Which of the crystals of four elements has the wanted maximum zone-centre phonon frequency without LO shift

This page tracks a search among 8 crystals of four elements. The goal is a maximum zone-centre phonon frequency without LO shift of 678.4 cm⁻¹, give or take 10.0 cm⁻¹. Candidates are calculated one by one with MACE-MPA-0 in MACE 0.3.16.

The volume per atom of every candidate is already known from earlier calculations. Here they are.

| candidate | volume per atom (Å³) |
|---|---|
| HfCuPbO4 (I4mm) | 13.791 |
| HfSiSn2O8 (Cmmm) | 11.373 |
| KHf2FeO6 (Amm2) | 14.098 |
| ScAlCu2O4 (C2/m) | 11.683 |
| LiAgB2C2 (P-3m1) | 9.126 |
| Ba2GaOsO6 (Fm-3m) | 13.367 |
| LiMg2In2Pd3 (P-4m2) | 17.175 |
| KLi2PS4 (I-42m) | 21.877 |

The choice is guided by earlier results for crystals of four elements. They show that a larger volume per atom mostly comes with a lower maximum zone-centre phonon frequency without LO shift.

The search begins with KLi2PS4, which gives 499.3 cm⁻¹. Too low. We move to a smaller volume per atom and try LiMg2In2Pd3 (17.175 Å³). The result is 329.7 cm⁻¹. With LiMg2In2Pd3, the value moved away from the target. This shows that the volume per atom is only a rough guide. Since the value is too low, we look for a smaller volume per atom. LiAgB2C2 has 9.126 Å³. It gives 684.0 cm⁻¹. This crystal meets the target of 678.4 cm⁻¹ within the tolerance. We stop here, after three runs.